### Dependence of the in-plane stress of Si2Ge3Sn (I-4m2) on biaxial strain in the (001) plane

At what biaxial strain in the (001) plane does the in-plane stress of Si2Ge3Sn (I-4m2) come to 1.44 GPa, within 0.20 GPa? Calculations with PET-OMat-S in UPET 0.3.1 answer this. Values exist only at -1.5, -0.75, +0.75 and +1.5 %, with no intermediate settings.

Initially, at -1.5 %, the value is -1.63 GPa. It is known that more stretching needs more tensile stress. As the value obtained so far is too low, -0.75 % is chosen next and yields -0.79 GPa. By a straight line through the two latest runs, the target lies at about +1.24 %, so +1.5 % is next, giving 1.41 GPa. This meets the target within the tolerance and concludes the search.